The question is which of 11 sheets that contain sulfur has an electron affinity of 5.9 eV, within 0.1 eV. The electron affinity is calculated with rVV10 in the unnamed plane-wave code, one candidate at a time. The table below lists the band gap of every candidate, taken from earlier calculations.

| candidate | form | band gap (eV) |
|---|---|---|
| Pt2Sn3S10 | single layer | 1.52 |
| ZrHf2Se4S2 | 2 layers | 0.67 |
| InS | 3 layers | 0.78 |
| HfSn3S8 | 3 layers | 0.64 |
| Nb2S5 | 2 layers | 0.79 |
| In2SiS3 | 2 layers | 1.87 |
| Nb2Sn3S10 | single layer | 0.36 |
| W2MoS6 | single layer | 1.69 |
| InSbS | 4 layers | 0.90 |
| As2Te2S | parallel, Te over S | 0.68 |
| ZrSnS4 | single layer | 0.25 |

In sheets that contain sulfur, as earlier results show, the electron affinity mostly falls as the band gap rises, being smaller where the band gap is larger, and the choice follows this.

The first candidate is ZrSnS4, with an electron affinity of 6.5 eV. Since the result lies above the target, the next candidate should have a larger band gap. The choice is HfSn3S8 (0.64 eV), giving 6.1 eV. A linear estimate from the last two results places the target near a band gap of 0.83 eV. The closest remaining candidate is Nb2S5 (0.79 eV), which gives 5.9 eV. This crystal matches the target, and the search ends here.